Search over share of Sb replaced by P for a target formation energy of Al3Ga2Sb3As2 (Cm)

The target was a formation energy of -0.272 eV/atom, within 0.010 eV/atom, for Al3Ga2Sb3As2 (Cm), to be reached by choosing the share of Sb replaced by P. The calculations were done with PBE in VASP. The calculations could be set up only at the following settings: 0, 33.3, 66.7 and 100 %.

At 33.3 %, the first result was -0.302 eV/atom.

The value was below the target. With only one run the direction was unknown, so a second run followed at 100 %, giving -0.494 eV/atom.

The direction proved wrong, and the search went to 0 % on the other side, where the value was -0.241 eV/atom.

No setting met the target. The target of -0.272 eV/atom lay between the results for the neighbouring settings 0 % and 33.3 %, but neither result was within the tolerance. The closest was 33.3 %, with -0.302 eV/atom. A straight line between the two results reaches the target at about 17 %.